## Search over the shear strain between [001] and [010] for a target band gap of MgPb4Se2S3 (Cm)

The aim is a band gap of 0.87 eV for MgPb4Se2S3 (Cm), within 0.01 eV. The shear strain between [001] and [010] required is searched for with r2SCAN in GPAW. No settings other than 0, +1.5, +3 and +4.5 % were considered in the runs.

A first run at 0 % gives 0.90 eV. A value that is too high was obtained in the first run, which used the extreme setting. Only one side is therefore left, and +3 % is run next, giving 0.84 eV.

From the last two runs, a straight line suggests about +1.5 %. The closest setting available is +1.5 %, which yields 0.87 eV. This is within the tolerance, and the search is ended.

All runs described above are listed below in the order in which they were made.

| strain (%) | band gap (eV) |
|---|---|
| 0 | 0.90 |
| 3 | 0.84 |
| 1.5 | 0.87 |